Which of these 12 crystals that contain germanium has a Debye temperature of 535 K, give or take 20 K? One candidate at a time, PBEsol calculations in VASP answer that.

The mean atomic mass is already known for every candidate, as listed below.

| candidate | structure | mean atomic mass (u) |
|---|---|---|
| LaAlGe | I4_1md | 80 |
| Si3Ge2SnN8 | C2 | 33 |
| Zn3SiGe2C3S3 | P31m | 42 |
| MgGeSbAs | I2_12_12_1 | 73 |
| RuGe | CsCl type | 87 |
| SiGeSb2O | Cc | 72 |
| MgHgGe2As4 | I-4 | 84 |
| WSiGe | P4/nmm | 95 |
| MgZn3Ge2O8 | R-3m | 35 |
| SiGe2SnO8 | Cmmm | 35 |
| Ti4Pt4SiGe3 | P-43m | 101 |
| Ba6GeSnO2 | Fm-3m | 105 |

Earlier results for crystals that contain germanium show that those with a higher mean atomic mass mostly have a lower Debye temperature, which helps guide the choice.

1. For MgHgGe2As4, the first candidate, the calculation gives 246 K.
2. The value falls short, so the choice falls on Zn3SiGe2C3S3, which has a lower mean atomic mass of 42 u. It gives 546 K.

Close enough: this is the crystal that was wanted.